This search looks for the strain along [100] under uniaxial stress that brings the Fermi velocity of Ti2CN (P4/mmm) to 6.12 ×10⁵ m/s within 0.01 ×10⁵ m/s. All runs use PBEsol in Elk 10.4.9. Only the settings -1.6, -0.8, 0, +0.8 and +1.6 % were available for the runs.

The search begins at +1.6 %, with a result of 6.08 ×10⁵ m/s.

With the first setting already at the limit of the range and its result too low, every remaining candidate lies on one side. Next in line is 0 %, with a result of 6.12 ×10⁵ m/s.

With this value inside the tolerance, the search stops after two runs.